Using MACE 0.3.16 and MACE-MPA-0, we look for the biaxial strain in the (001) plane at which the calculated strain normal to the plane of Co3Ni3Pd2 (Pm) equals 1.5 %, allowing a deviation of 0.2 %. You are limited to the settings -2, -1, +1 and +2 %, and no runs can be made at values in between.

The first calculation, at -1 %, yields 0.7 %.

Since the value is too low and a crystal that is stretched in a plane usually gets thinner across it, there is no need to test settings on the other side. The next run, at -2 %, produces 1.5 %. This result is within the tolerance, which completes the search.